Determination of the biaxial strain in the (0001) plane that yields a prescribed in-plane stress in InBP2 (R3m)

At which biaxial strain in the (0001) plane does the in-plane stress of InBP2 (R3m) come to 2.738 GPa, within 0.300 GPa? This is determined below with PET-MAD-S 1.6 in UPET. The settings considered here are restricted to -2, -1, +1 and +2 %.

An initial run is made at -1 % and results in -1.841 GPa.

It is known that more stretching needs more tensile stress. With the current value too low, the calculation was therefore repeated at +2 %, which yielded 2.765 GPa. The target is thus reached within the tolerance, and the search was completed after two runs.